### Which pressure gives TaVN2 (P-6m2) the wanted lattice parameter a?

Here I looked for the pressure that gives TaVN2 (P-6m2) a lattice parameter a of 2.849 Å, allowing a deviation of 0.002 Å. All runs used r2SCAN in GPAW. Since the calculations can only be done at 0, 3, 6 and 12 GPa, the question really comes down to which of these settings gets closest.

At 6 GPa, the starting point, the result is 2.841 Å.

The current result is too low, and pressure usually shortens the lattice parameters. Putting those two together, the next setting to try was 3 GPa. It gave 2.849 Å.

This result is within the tolerance, which ends the search.